For AlGaPN (P3m1), we search for the biaxial strain in the (10-10) plane that gives a mean nearest-neighbour distance of 2.034 Å, within 0.001 Å, using PBEsol as implemented in Quantum ESPRESSO. We compute this quantity only at -3, -2, -1 and 0 %.

At -1 %, the calculation yields 2.023 Å. Because stretching a crystal usually moves its atoms apart and the present value is too low, we choose 0 % as the next setting. It gives 2.034 Å. This result lies within the tolerance, and the search ends.